Target: a surface energy of 1.474 J/m², within 0.020 J/m². The candidates are 11 films with (11-20) faces that contain copper. Their surface energy is calculated one by one with EAM in LAMMPS.

Earlier calculations supply the mean nearest-neighbour distance. The table gives it for every candidate.

```
candidate        crystal structure   film  mean nearest-neighbour distance (Å)
Al3Cu4(11-20)                 R-3m  5.4 Å                               2.5249
CoCu2Ag(11-20)                P3m1  3.9 Å                               2.5050
AlCu(11-20)                WC type  4.1 Å                               2.5039
AlCuAg2(11-20)                P3m1  5.7 Å                               2.6368
CuAg(11-20)                   P3m1  5.5 Å                               2.5621
NiCu(11-20)                   R-3m  7.5 Å                               2.4868
Al3Cu(11-20)                  R-3m  8.5 Å                               2.5851
Al2Cu(11-20)             CdI2 type  7.1 Å                               2.5326
AlNiCu2(11-20)                P3m1  6.7 Å                               2.5187
Cu4Ag3Pt(11-20)                R3m  5.4 Å                               2.5691
Cu2Au(11-20)             CdI2 type  5.4 Å                               2.5154
```

Earlier results for films with (11-20) faces that contain copper show a trend. Those with a larger mean nearest-neighbour distance mostly have a lower surface energy. This guides the choice. The rule applies only to films with (11-20) faces that contain copper. AlCuAg2(11-20) is calculated first. Its surface energy is 1.208 J/m². Too low. The next pick is Al3Cu(11-20), whose mean nearest-neighbour distance is smaller, at 2.5851 Å. The result is 1.172 J/m². The value for Al3Cu(11-20) lies further off than before. Other things besides the mean nearest-neighbour distance matter. The search proceeds. Since the result is too low, the next candidate should have a smaller mean nearest-neighbour distance. We choose CuAg(11-20), with 2.5621 Å, and obtain 1.113 J/m². Against the rule of thumb, CuAg(11-20) moved the value away from the target. The mean nearest-neighbour distance does not settle everything. The search carries on. Since the value is too low, we move to a smaller mean nearest-neighbour distance and calculate Al3Cu4(11-20) (2.5249 Å), which yields 1.219 J/m². The result is below the target. So a crystal with a smaller mean nearest-neighbour distance comes next: AlCu(11-20), at 2.5039 Å. It yields 1.470 J/m². This crystal is the one sought. The search ends.